# Lattice parameter c of AlBP2 (C2/m) as a function of pressure

At which pressure does AlBP2 (C2/m) reach a lattice parameter c of 7.1617 Å, to within 0.0090 Å? This is settled by rev-vdW-DF2 calculations run in VASP 6.6.1. Runs can be done at 0, 2, 4 and 8 GPa only.

First run at 0 GPa: 7.2328 Å. Because pressure usually shortens the lattice parameters, a value that is too high means stepping toward 4 GPa. Result: 7.1364 Å. With the target between the results at 0 GPa and 4 GPa, a point in between, 2 GPa, comes next, yielding 7.1800 Å. Outcome: nothing within tolerance. Results for the neighbouring settings 2 GPa and 4 GPa lie on either side of 7.1617 Å. 2 GPa comes closest with 7.1800 Å, and a straight line between the two reaches the target at about 2.8 GPa.